Finding the biaxial strain in the (001) plane that gives MgZnO2 (Cm) a wanted in-plane stress

We look for the biaxial strain in the (001) plane that brings the in-plane stress of MgZnO2 (Cm) to −1.260 GPa, allowing a deviation of 0.300 GPa. The runs are PBEsol calculations carried out in VASP 6.6.1. Here the available settings are -1.6, -0.8, +0.8 and +1.6 %, and results exist for no others.

A first calculation at +0.8 % yields 1.387 GPa. As the value we have is too high, we use the fact that more stretching needs more tensile stress to decide where to go next. This points to −0.8 %, for which the calculation gives −1.429 GPa. That is close enough to the target, and the search is complete after two runs. By interpolation between the runs, the exact target of −1.260 GPa corresponds to about −0.704 %.